For SiCO4 (Cmmm), the pressure was sought at which the volume per atom equals 7.377 Å³ to within 0.030 Å³, using ABINIT with PBE+D3(BJ). Of all conceivable settings, runs are possible only at 0, 2, 4 and 8 GPa.

An initial calculation at 8 GPa resulted in 7.104 Å³. Because pressure lowers the volume per atom, a result that is too low indicates on which side the next setting lies. 2 GPa was therefore run, giving 7.548 Å³. A linear estimate from the last two results places the target near 4.3 GPa. The closest available setting is 4 GPa, which gave 7.371 Å³. This lies within the tolerance, and the search was completed.